Runs with EAM in LAMMPS search for the biaxial strain in the (110) plane that brings the mean nearest-neighbour distance of W (bcc) to 2.7159 Å, within 0.0006 Å. Runs are possible only at 0, +0.75, +1.5 and +2.25 %.

A first calculation at +2.25 % returns 2.7079 Å. Already at an end of the range, the first run gave a value that is too low. That leaves settings on one side only. Next is +1.5 %, which gives 2.7117 Å. By a linear estimate, the target lies near +0.67 %. The next run uses the nearest setting, +0.75 %, and returns 2.7155 Å. Close enough to 2.7159 Å. The search stops after three runs.